## Among crystals of the Cu3Au type: a crystal with a target Fermi velocity

For 11 crystals of the Cu3Au type, a Fermi velocity of 4.13 ×10⁵ m/s is sought, within 0.20 ×10⁵ m/s. One candidate at a time is calculated, using AM05 in VASP 6.6.1. Values of volume per atom from earlier calculations are available for all candidates. They are shown here.

```
candidate  volume per atom (Å³)
V3Ag                      13.93
MnPt3                     14.41
GaIr3                     14.02
Au3Pd                     16.24
Mn3Ge                     11.56
YPb3                      27.85
Ni3Si                     10.31
V3Zn                      13.03
YPd3                      16.68
Co3Pt                     11.65
YPt3                      16.66
```

Earlier results are available for crystals of the Cu3Au type. They show that those with a larger volume per atom mostly have a higher Fermi velocity, and the candidates are chosen accordingly.

The first choice is Co3Pt, with a result of 3.29 ×10⁵ m/s.

This is too low. So a crystal with a larger volume per atom is taken next: V3Zn, with 13.03 Å³. It gives 2.44 ×10⁵ m/s.

Against the rule of thumb, V3Zn led away from the target. Clearly, the volume per atom does not decide everything. Further candidates are tried. We are below the target, so we move to a larger volume per atom and take YPt3 (16.66 Å³). The result is 4.15 ×10⁵ m/s.

The crystal sought has therefore been found.